# Finding the pressure that gives Ti3Bi4O12 (I4/mmm) the wanted mean nearest-neighbour distance

The goal is a mean nearest-neighbour distance of 2.0210 Å, within 0.0010 Å, for Ti3Bi4O12 (I4/mmm). The setting to adjust is the pressure, and each run uses PBEsol in Quantum ESPRESSO. The settings that can be run are 0, 2.5, 5 and 7.5 GPa, and nothing in between.

We start at 0 GPa and obtain 2.0311 Å. So far the result is too high, and it is known that pressure usually brings the atoms closer together. The search therefore continues with 2.5 GPa and obtains 2.0236 Å. That moved in the right direction, though not far enough. Going further, to 7.5 GPa, gives 2.0102 Å. With the target between the values at 2.5 GPa and 7.5 GPa, a run at 5 GPa, which lies between them, gives 2.0166 Å. Since 2.0210 Å lies between the results for the adjacent settings 2.5 GPa and 5 GPa, and neither is within the tolerance, no available setting fits. The best we can report is 2.5 GPa, giving 2.0236 Å. Linear interpolation between the two suggests about 3.4 GPa.